The aim was to find, among 9 films with (11-20) faces that contain nitrogen, one whose band gap is 0.496 eV to within 0.080 eV. I used PBEsol in Quantum ESPRESSO 7.5 and calculated one candidate at a time.

I start from the mean nearest-neighbour distances obtained in earlier calculations, which the table below gives for each candidate.

```
candidate           crystal structure                    film  mean nearest-neighbour distance (Å)
AlInSbN(11-20)                   P3m1                   5.8 Å                                 2.10
Ba4Ca6N5(11-20)                     –  9 Å, Ba at the surface                                 2.34
AlGaPN(11-20)                    P3m1                   5.3 Å                                 1.97
CdSiN2(11-20)                     R3m                   4.7 Å                                 1.81
Ga2AsN(11-20)                    P3m1                   5.4 Å                                 2.04
Al3Ga2B5N10(11-20)                  –  7 Å, Ga at the surface                                 1.59
Ti4AlCoN2(11-20)                P-6m2                   7.3 Å                                 2.13
Ba3NaN(11-20)                P6_3/mmc                   8.3 Å                                 2.97
AlGaB2N4(11-20)                  P3m1                   7.2 Å                                 1.60
```

I relied on a trend seen in earlier results for films with (11-20) faces that contain nitrogen: where the mean nearest-neighbour distance is larger, the band gap mostly falls.

My first calculation was for AlInSbN(11-20). The result is 0.000 eV. The result lies below the target, so the next candidate was CdSiN2(11-20), with a smaller mean nearest-neighbour distance of 1.81 Å. Its result is 0.546 eV. So this is the crystal that the search was meant to find, reached after two runs.